Of 12 crystals that contain calcium, we looked for one with a mean nearest-neighbour distance of 2.0955 Å to within 0.0300 Å, calculating the mean nearest-neighbour distance with PBE in CP2K for one candidate at a time. The mean atomic mass was already known for each candidate and is listed below.

| candidate | mean atomic mass (u) |
|---|---|
| Ca3BiN (Pm-3m) | 68.6 |
| Ca2VInO6 (P2_1/c) | 34.2 |
| CaZn2AsP (P2/m) | 55.3 |
| Ca2Au3PdSi4 (C222) | 89.0 |
| CaHfS3 (P3m1) | 62.9 |
| Ca2ScVO6 (P2_1/c) | 27.2 |
| Ca2MnPbO6 (I4/m) | 43.8 |
| SrCaCu2O4 (I4/mmm) | 39.8 |
| SrCa3 (Cu3Au type) | 52.0 |
| Ca2TiNbO6 (P4/mmm) | 31.7 |
| SrCaTi2O6 (Amm2) | 31.9 |
| CaAs2O6 (P-31m) | 31.8 |

The choice was guided by earlier results for crystals that contain calcium: a higher mean atomic mass mostly went with a larger mean nearest-neighbour distance. For the first candidate, Ca2Au3PdSi4, the mean nearest-neighbour distance came out as 2.6027 Å. The value exceeded the target, so we moved to a lower mean atomic mass and took Ca3BiN (68.6 u), which gave 2.6647 Å. The step to Ca3BiN led away from the target, against expectation, so the mean atomic mass did not tell the whole story. The search continued. To bring the value down, we picked SrCa3, with a lower mean atomic mass of 52.0 u, and obtained 3.9987 Å. The result for SrCa3 moved away from the target, against the rule of thumb, so the mean atomic mass was not all that counted. The search went on. To bring the value down, we picked Ca2ScVO6, with a lower mean atomic mass of 27.2 u, and obtained 1.9995 Å. A straight line through the last two results put the target at a mean atomic mass of about 28.4 u. Of those left, Ca2TiNbO6 came nearest, at 31.7 u, and gave 2.1160 Å. This was the crystal the search had been looking for, found after five runs.